Among 9 crystals of four elements, we seek one whose elastic constant C33 is 84.4 GPa, to within 10.0 GPa. Runs in UPET 0.3.1 with PET-MAD-S 1.6 give the elastic constant C33 candidate by candidate. Earlier calculations supply the volumes per atom listed here for all candidates.

\begin{tabular}{lrr}
\hline
candidate & structure & volume per atom (Å³) \\
\hline
Al6SbAs3P2 & P3m1 & 23.128 \\
ZrHf2AsC & R3m & 17.801 \\
Ga4SbAs2P & P3m1 & 23.605 \\
Ba3TiMoO8 & R3m & 16.853 \\
AlGa4InN6 & P3m1 & 11.871 \\
Zr2HfTa2N5 & R-3m & 11.438 \\
In2CuSbS2 & I-4m2 & 25.317 \\
Cs2TiAg2Te4 & P4\_2/mcm & 35.840 \\
Cs2AgBiSb2 & P-4m2 & 39.864 \\
\hline
\end{tabular}

Earlier results for crystals of four elements show a trend: as the volume per atom grows, the elastic constant C33 mostly falls. This trend steers the choice of the next candidate. The candidate Ba3TiMoO8 goes first and gives 166.9 GPa. The value is too high. Next comes Al6SbAs3P2, with a larger volume per atom of 23.128 Å³, and it gives 149.0 GPa. That is too high, so the next candidate has a larger volume per atom: In2CuSbS2, at 25.317 Å³. It gives 65.2 GPa. By a straight line through the last two results, the target lies near a volume per atom of 24.815 Å³. Closest among those left is Ga4SbAs2P with 23.605 Å³, and it gives 145.2 GPa. The search ends without a match. The results so far and the search rule place the wanted crystal at a volume per atom between 23.605 Å³ and 25.317 Å³, but no untried candidate falls in that range. The closest result is that of In2CuSbS2, at 65.2 GPa.